### Working out the pressure needed for a given lattice parameter c in ScAl3N4 (P3m1)

The question was at which pressure the lattice parameter c of ScAl3N4 (P3m1) would reach 9.94 Å, within 0.02 Å, and we answered it with PET-OMAD-S calculations in UPET 0.3.1. Only the settings 0, 4, 8 and 16 GPa are admissible for the calculations.

We opened with a run at 0 GPa. It returned 10.26 Å. Since pressure usually shortens the lattice parameters, and our value was too high, we went to 4 GPa next. It came out at 10.17 Å.

From the last two runs, a linear estimate gave about 14.2 GPa. We could not run exactly there, so we took 16 GPa and got 9.95 Å. That was within the tolerance, so we stopped there.